The question here is which of 10 crystals that contain hafnium has a transverse speed of sound of 1.19 km/s, within 0.07 km/s. The transverse speed of sound was calculated with MACE-MPA-0 in MACE 0.3.16, for one candidate at a time. Earlier calculations give the volume per atom of every candidate. These values are collected in the table below.

```
candidate              volume per atom (Å³)
BaSrHfSnO6 (P4mm)                      14.4
BaSrHfTaO6 (F-43m)                     14.2
HfTiCd2O6 (R3)                         13.2
HfNbC2 (Fd-3m)                         11.9
ZrHfSiB (P4/mmm)                       16.9
HfTa3C4 (Pm-3m)                        11.5
ZrHfSiN4 (I2_12_12_1)                  12.6
HfWS4 (I-4)                            26.0
La4Hf3TiO14 (R-3m)                     14.0
HfTaGe2O8 (C222)                       12.7
```

For crystals that contain hafnium, earlier results indicate that the transverse speed of sound is mostly lower where the volume per atom is larger. The choice of candidates follows this trend.

1. For the first candidate, BaSrHfTaO6, the calculation yields a transverse speed of sound of 3.07 km/s.
2. This is too high, so the next candidate should have a larger volume per atom. We chose HfWS4, with a volume per atom of 26.0 Å³, which gives 1.22 km/s.

With this result, the crystal is identified after two runs.